# Tuning the minimum direct gap of GeSn3O8 (Cmmm) through the strain along [001] under uniaxial stress

The aim of this part of the work was to locate the strain along [001] under uniaxial stress for which the minimum direct gap of GeSn3O8 (Cmmm) equals 0.799 eV within a tolerance of 0.010 eV. The calculations were carried out with PBE in Quantum ESPRESSO. Since runs are possible only at -3, -2, -1 and 0 %, the answer is restricted to these values.

The first calculation, at 0 %, gives 0.635 eV.

The opening run used an extreme setting and fell short of the target. This left settings on only one side to test, so -2 % was tried next and yielded 0.798 eV.

The result is thus within the tolerance, and the search concluded after two runs in total.